In this example we had 10 point defects in crystals that contain aluminium and wanted to find one with a maximum gap near the Fermi level of 2.539 eV, within 0.060 eV. We calculated the maximum gap near the Fermi level with PBEsol in Quantum ESPRESSO 7.5, one candidate at a time. Before starting, we collected the distance to the site's neighbours of every candidate from earlier calculations, as shown in the following table.

```
candidate    crystal structure                      defect  mean distance to neighbours (Å)
Rb2Al2As2O7               Imm2                     7.14% N                           1.8491
AlBiO3                     R3c                    12.5% Sn                           2.0406
AlGaCu2O4                P-3m1  Cd-doped, cell of 32 atoms                           2.1606
MgAl2C2                  P-3m1  Pb-doped, cell of 30 atoms                           2.3912
Al3GaO6                     R3  Hg-doped, cell of 40 atoms                           2.2258
Sc4AlInN6                   Cm                      25% Cd                           2.3459
LaAlO3                  I4/mcm  Pb-doped, cell of 40 atoms                           2.1817
ScAl3N4                     Pm                    6.25% Si                           2.3485
AlInAsP                   Pmm2  Ga-doped, cell of 24 atoms                           2.4049
AlGa2As2P                I-4m2  Zn-doped, cell of 30 atoms                           2.4162
```

Among point defects in crystals that contain aluminium, a larger distance to the site's neighbours had mostly gone together with a smaller maximum gap near the Fermi level in earlier results. This pattern helped us decide which candidate to try.

We began with Sc4AlInN6 with 25% Cd and obtained a maximum gap near the Fermi level of 1.785 eV. Since the value was too low, the next candidate needed a smaller distance to the site's neighbours. We took Pb-doped LaAlO3 (2.1817 Å), which gave 2.454 eV. The last two results defined a straight line, which met the target at a distance to the site's neighbours of about 2.1608 Å. We chose Cd-doped AlGaCu2O4 (2.1606 Å) as the closest match and obtained 1.299 eV. The result for Cd-doped AlGaCu2O4 moved away from the target, against the rule of thumb. So the distance to the site's neighbours was not all that mattered. We continued the search. We were below the target. Following the rule of thumb, we tried Rb2Al2As2O7 with 7.14% N, whose distance to the site's neighbours of 1.8491 Å is smaller. The result was 2.612 eV. We were above the target. Following the rule of thumb, we tried AlBiO3 with 12.5% Sn, whose distance to the site's neighbours of 2.0406 Å is larger. The result was 2.547 eV. This was the crystal we had been looking for, so the search stopped here.